We want the biaxial strain in the (010) plane at which Ge3Pb5O8 (Cm) has a volume per atom of 17.44 Å³, within 0.04 Å³. The calculations for this are done with rev-vdW-DF2 in VASP 6.6.1. The available settings are -3, -2, -1 and 0 %, and runs can only be done at these values.

For a start, we try 0 %, which gives 17.74 Å³.

The current result is too high. We can use what we know, namely that stretching a crystal usually gives it more volume, to pick -2 % as the next setting. It gives 17.16 Å³.

A linear estimate based on the last two runs points to about -1.0 %. At -1 %, the nearest available setting, the result is 17.45 Å³.

That is close enough to the target of 17.44 Å³, so the search stops here after three runs.